The aim is to find which of 11 crystals that contain manganese has a product of resistivity and mean free path of 10.4 ×10⁻¹⁶ Ω m², within 0.4 ×10⁻¹⁶ Ω m². The product of resistivity and mean free path is calculated for one candidate at a time with PBE in VASP 6.6.1.

For each candidate, the Fermi velocity is already known from earlier calculations and is shown in the table.

| candidate | structure | mean Fermi velocity (×10⁵ m/s) |
|---|---|---|
| MnPd2Sb | Heusler | 5.6 |
| MnPt | P4/mmm | 6.0 |
| MnAu2 | I4/mmm | 7.9 |
| MnCo2Ni | P4mm | 2.1 |
| MnPtSb | half-Heusler | 7.0 |
| MnAl | P4/mmm | 4.6 |
| Mn3Ge | Cu3Au type | 1.9 |
| MnFe2Ni | P2/m | 2.3 |
| MnNi2Sn | Heusler | 4.5 |
| MnAl | CsCl type | 2.6 |
| MnPtAs | half-Heusler | 6.2 |

Earlier results for crystals that contain manganese show that those with a higher Fermi velocity mostly have a larger product of resistivity and mean free path. This was used to guide the choice. For the first candidate, MnPtSb, the result is 17.5 ×10⁻¹⁶ Ω m². Because the result is too high, MnFe2Ni is calculated next, as its Fermi velocity of 2.3 ×10⁵ m/s is lower. It gives 5.3 ×10⁻¹⁶ Ω m². A straight line through the last two results puts the target at a Fermi velocity of about 4.3 ×10⁵ m/s. Of the crystals left, MnNi2Sn comes nearest, at 4.5 ×10⁵ m/s, and gives 9.2 ×10⁻¹⁶ Ω m². From the last two results, a linear estimate gives roughly 5.2 ×10⁵ m/s for the Fermi velocity. The candidate left that comes nearest is MnPd2Sb (5.6 ×10⁵ m/s). It gives 14.1 ×10⁻¹⁶ Ω m². A straight line through the last two results puts the target at a Fermi velocity of about 4.8 ×10⁵ m/s. Of the candidates left, MnAl (P4/mmm) comes nearest, with 4.6 ×10⁵ m/s, and it gives 9.7 ×10⁻¹⁶ Ω m². Based on the results and the rule used to guide the search, the crystal sought should have a Fermi velocity between 4.6 ×10⁵ m/s and 5.6 ×10⁵ m/s. None of the remaining candidates falls within these limits, so the search was stopped. The nearest value came from MnAl (P4/mmm) (9.7 ×10⁻¹⁶ Ω m²).